Setting the mean nearest-neighbour distance of Sb2Te3 (single layer) by biaxial strain in its plane

The aim is to find the biaxial strain in its plane at which Sb2Te3 (single layer) has a mean nearest-neighbour distance of 2.991 Å within 0.001 Å, using PET-OMAD-S+D3(BJ) calculations in UPET. Runs are available only at -0.5, 0, +0.5 and +1 %.

We begin at 0 % and obtain 2.988 Å. The current value is too low, and stretching a crystal usually moves its atoms apart. This points to +0.5 % as the next setting. It gives 2.991 Å. The value falls inside the tolerance, and the search ends here.